### HfNbN2 (P-6m2): reaching a target volume per atom by varying the strain along [11-20] under uniaxial stress

The volume per atom of HfNbN2 (P-6m2) depends on the strain along [11-20] under uniaxial stress. We look for the strain along [11-20] under uniaxial stress that gives 11.20 Å³, within 0.01 Å³. For this we run PBE calculations in Quantum ESPRESSO. The calculations can be done only at -1, 0, +1 and +2 %.

The first run is at +2 %. It gives 11.32 Å³. So far the result is too high. Since stretching a crystal usually gives it more volume, we move to 0 %. The result is 11.21 Å³. The result agrees with 11.20 Å³ within the tolerance. The search ends after two runs.